Finding the biaxial strain in the (001) plane that gives Ge2SiN4 (Cc) a chosen mean nearest-neighbour distance

Here the task is to find the biaxial strain in the (001) plane that brings the mean nearest-neighbour distance of Ge2SiN4 (Cc) to 1.7907 Å, with a tolerance of 0.0007 Å. The runs are done with PET-OMat-S in UPET 0.3.1. Runs are possible at -1.5, -1, -0.5 and 0 %, and at no other settings.

At -0.5 % I obtain 1.7888 Å.

I have a value that is too low. Because stretching a crystal usually moves its atoms apart, the next setting to try is 0 %, and it yields 1.7924 Å. No available setting works here. The target of 1.7907 Å falls between the results of the neighbours -0.5 % and 0 %, and neither is within the tolerance. The closest is 0 % at 1.7924 Å. Interpolating linearly, I would expect the target at roughly -0.24 %.